## Tuning the minimum direct gap of GaInO3 (R3c) by biaxial strain in the (11-20) plane

Task: find the biaxial strain in the (11-20) plane at which GaInO3 (R3c) has a minimum direct gap of 1.020 eV (tolerance 0.020 eV). Calculations are run with PW91 in SIESTA. No settings other than -3, -1.5, 0, +1.5 and +3 % can be run.

Starting at 0 %, a value of 1.326 eV is found.

The value is above the target. A second run at +1.5 % is made to find the direction and gives 1.178 eV.

The linear estimate is about +3.1 %. Nearest setting: +3 %. Result: 1.033 eV.

The result lies within the tolerance of the target, so the search was ended after three runs.